# Screening sheets that contain selenium for a target energy above the bulk

The search covers 14 sheets that contain selenium for an energy above the bulk of 0.501 J/m², within 0.006 J/m². Each candidate is run separately with PBE+D3(BJ) in CP2K.

From earlier calculations, the candidates have the following layer spacings:

| candidate | form | layer spacing (Å) |
|---|---|---|
| Al2TeSe | 4 layers | 8.29 |
| InSe | 2 layers | 8.43 |
| Sn3Se2S4 | 2 layers | 5.81 |
| GeSnSe4 | 2 layers | 5.88 |
| Sb4Te4SeS | 2 layers | 9.74 |
| BiSbSe3 | 2 layers | 9.45 |
| Sn2SeS3 | 2 layers | 5.74 |
| SnSeS | 5 layers | 5.81 |
| GeSeS | 3 layers | 5.80 |
| Sb2TeSe2 | 2 layers | 9.47 |
| GaSbTeSe2 | 2 layers | 9.61 |
| BiSbTe2Se | 3 layers | 9.92 |
| BiSb3Te2Se4 | 2 layers | 9.61 |
| SnSe2 | 4 layers | 5.95 |

Among sheets that contain selenium, those whose layer spacing is larger have mostly shown a higher energy above the bulk in earlier results. The search uses this as a guide.

1. First up is GeSeS, at 0.420 J/m².
2. Since the result falls short of the target, the next candidate is chosen with a larger layer spacing. This is Al2TeSe, with a layer spacing of 8.29 Å, and its calculation yields 0.370 J/m².
3. Moving away from the target, Al2TeSe shows that layer spacing is not the only factor. The search goes on. To go up, the next choice is Sb4Te4SeS, whose layer spacing of 9.74 Å is larger. It gives 0.546 J/m².
4. The linear estimate from the last two results is a layer spacing of about 9.37 Å. The closest remaining candidate is BiSbSe3, at 9.45 Å: 0.443 J/m².
5. The result is too low. Next comes GaSbTeSe2, whose layer spacing is larger (9.61 Å). It gives 0.501 J/m².

That matches the target of 0.501 J/m², so this is the crystal sought, found after five runs.